## A target ionisation energy among films that contain phosphorus

The aim is to find which of 8 films that contain phosphorus has an ionisation energy of 5.36 eV, within 0.02 eV. The ionisation energy is calculated for one candidate at a time with r2SCAN in the unnamed code. Values of band gap from earlier calculations are collected for all candidates in the following table.

```
candidate	crystal structure	film	band gap (eV)
In5AsP4(11-20)	R3m	6.4 Å	0.9
In3AsP2(010)	Imm2	6.3 Å	0.8
InP(10-10)	wurtzite	14.2 Å	1.3
In4AsP3(11-20)	P3m1	4.2 Å	2.2
Li5Zn7Ag2P7(110)	–	14 Å, Ag at the surface	1.0
HgP4(010)	P2_1/c	13.0 Å	0.7
Al2In2PN3(010)	Cm	8.8 Å	1.2
In6PN5(10-10)	P31m	5.5 Å	0.9
```

The next candidate was chosen using a trend from earlier results for films that contain phosphorus: a larger band gap mostly goes with a higher ionisation energy.

The first calculation, for Li5Zn7Ag2P7(110), gives 4.67 eV. This is too low, so a crystal with a larger band gap is next: In4AsP3(11-20), whose band gap is 2.2 eV. It gives 5.74 eV. The value lies above the target. The next candidate, InP(10-10), has a smaller band gap of 1.3 eV and gives 5.35 eV. The result matches the target of 5.36 eV within the tolerance, so this crystal is the one sought.